**Finding the biaxial strain in the (001) plane that gives MnFe2Co2 (Fmmm) a chosen mean nearest-neighbour distance**

Using PBEsol in VASP, we look for the biaxial strain in the (001) plane that brings the mean nearest-neighbour distance of MnFe2Co2 (Fmmm) to 2.4066 Å, within 0.0004 Å. Here the calculation accepts only a few settings, namely 0, +0.75, +1.5 and +2.25 %.

Our first setting is +1.5 %. It gives 2.4036 Å. We fall short of the target, but one point does not tell us which way to move. A second run at +2.25 % gives 2.4008 Å.

If we draw a straight line through the last two results, it hits the target near +0.70 %. At +0.75 %, the nearest setting, we obtain 2.4065 Å. With this value inside the tolerance, the search is complete after three runs.